## Biaxial strain in the (0001) plane and the in-plane stress of Nb7Co6 (R-3m)

The biaxial strain in the (0001) plane required for Nb7Co6 (R-3m) to have an in-plane stress of 3.41 GPa, within a tolerance of 0.80 GPa, is found through a series of PBEsol calculations in VASP 6.6.1. Runs can be carried out at -2, -1, +1 and +2 %, and at no other setting.

Starting at −1 %, the calculation returns −4.16 GPa.

Physical reasoning fixes the next step. The present value is too low, and more stretching needs more tensile stress, so the search continues with +1 %, giving 3.87 GPa.

This value lies within the tolerance of the target, so the search stops here.